**Which strain along [111] under uniaxial stress gives the target mean nearest-neighbour distance in La4Sb3 (I-43d)**

The question is what strain along [111] under uniaxial stress brings the mean nearest-neighbour distance of La4Sb3 (I-43d) to 3.2264 Å, give or take 0.0010 Å. It is settled by PBE calculations in VASP. The choice is restricted to -2.4, -1.6, -0.8 and 0 %.

A first run is made at 0 %. It gives 3.2325 Å. The value so far is too high. Since stretching a crystal usually moves its atoms apart, the next setting is -1.6 %, on the side this points to. It gives 3.2185 Å.

The last two runs, joined by a straight line, point to about -0.70 %. The run is made at -0.8 %, the nearest setting, and gives 3.2257 Å. That meets the target: at -0.8 % the value is 3.2257 Å, against 3.2264 Å, after three runs.